At which number of layers does the electron affinity of WTe2 (P6_3/mmc) reach 3.688 eV, within 0.008 eV? We answered this with calculations using LDA in PySCF. The geometries used here come from earlier relaxations with rev-vdW-DF2. The available runs are restricted to 1, 2, 3 and 4 layers, and intermediate settings were not computed.

The first run, at 2 layers, gives 3.716 eV.

This is too high, and since one run does not show which way to go, we made a second run at 4 layers, which gives 3.835 eV.

The value moved away from the target, and the next run was therefore at 1 layer, on the opposite side. It gives 3.684 eV.

The target, 3.688 eV, is thus reached within the tolerance after three runs, and the search ends.